For ZnO (wurtzite), I determine with PBEsol calculations in the unnamed plane-wave code the pressure at which the width of the top valence band comes to 2.03 eV within 0.02 eV. Only the settings -2, -1, 0, 0.9, 2.1, 9, 15, 22.5 and 30 GPa could be computed, so the answer has to be chosen from among them.

The initial run at 0.9 GPa gives a value of 1.85 eV.

Since the result is too low and one run does not indicate the direction, I add a run at 9 GPa, which gives 1.96 eV.

Following a straight line through the last two runs, the target should lie near 14.15 GPa. The nearest available setting, 15 GPa, gives 2.03 eV.

This is close enough to 2.03 eV to meet the tolerance, and I stopped there.